## Finding the pressure that gives ZrTiO4 (P-4m2) a chosen lattice parameter c

Using PBE in SIESTA 5.4.2, we vary the pressure for ZrTiO4 (P-4m2) until its lattice parameter c comes to 5.166 Å, within 0.007 Å. We can run the calculations at 0, 2, 4, 6 and 8 GPa, and at no other settings.

Our first run is at 0 GPa. It yields 5.270 Å. Our value is too high. It is known that pressure usually shortens the lattice parameters. Following that, we try 2 GPa and obtain 5.232 Å.

From the last two runs, a linear estimate places the target at about 5.5 GPa. At 6 GPa, the nearest available setting, we obtain 5.165 Å. This result is close enough to 5.166 Å, so we stop here.